Finding the strain along the line at right angles to a shortest lattice vector under uniaxial stress that gives Ga2InTeSe2 (single layer) the band gap I want

Which strain along the line at right angles to a shortest lattice vector under uniaxial stress brings the band gap of Ga2InTeSe2 (single layer) to 1.119 eV, within 0.009 eV, can be answered with PBEsol calculations in VASP, and that is what was done here. The choice is restricted to 0, +1, +2 and +3 %, since those are the only settings at which runs can be made.

Starting at 0 %, the calculation yields 1.179 eV.

The first run used the setting at the very end of the range, and its result was too high, so the search continued with the settings on the only side left, beginning with +1 %. It gave 1.125 eV.

That falls within the tolerance, so no further runs are needed.